Using r2SCAN in VASP, I searched for the biaxial strain in the (001) plane that brings the volume per atom of GaInAs2 (P-4m2) to 25.107 Å³, within 0.040 Å³. Runs can be done at -1.5, -0.75, 0, +0.75 and +1.5 % and at no other setting.

The first run, at 0 %, gave 25.540 Å³.

The current value is too high. Stretching a crystal usually gives it more volume, so I chose -1.5 % as the next setting. It gave 25.132 Å³.

Since this lies within the tolerance, no further runs were needed. The search took two runs in total.